## Ag (fcc): the Poisson's ratio as a function of the share of Ag replaced by Au

At which share of Ag replaced by Au does the Poisson's ratio of Ag (fcc) reach 0.363, within 0.003? Calculations with PBEsol in the unnamed plane-wave code are used to find out. Calculations are available only at 0, 25, 50, 75 and 100 %.

The search begins at 25 %, which gives 0.377.

This is too high, and one run does not show which direction to take. A second run at 0 % gives 0.365. The target was 0.363. This result is within the tolerance, so no further run is needed.